For Cd6Te4SeS (P3), the strain along [1-100] under uniaxial stress is sought at which its volume per atom comes to 32.484 Å³, within 0.020 Å³, by means of r2SCAN calculations performed with VASP. Calculations are available only at -2.4, -1.2, 0, +1.2 and +2.4 %, so the answer can be given only in terms of these settings.

A first calculation at +2.4 % gives a value of 32.595 Å³. The present value is too high. Given that stretching a crystal usually gives it more volume, the appropriate step is towards 0 %, and the run at that setting returned 32.379 Å³. Drawing a straight line through the two most recent runs places the target at roughly +1.2 %, so the next run is made at the nearest available setting, +1.2 %, and gives 32.493 Å³. This falls within the tolerance around the target of 32.484 Å³, so the search closes after three runs.